This section searches for the pressure that gives MgS (rock salt) a density of 2.68 g/cm³, with a tolerance of 0.02 g/cm³. All runs use PBEsol, as implemented in Quantum ESPRESSO. The available settings are limited to 0, 3, 6, 9 and 12 GPa.

The first run, at 6 GPa, gives 2.88 g/cm³. So far the value is too high. The next setting, 3 GPa, is chosen on the side indicated by the fact that pressure raises the density, and it gives 2.79 g/cm³. A straight line through the last two runs reaches the target at about -0.7 GPa. The nearest available setting is 0 GPa, which gives 2.69 g/cm³. With this result inside the tolerance, the search is complete after three runs.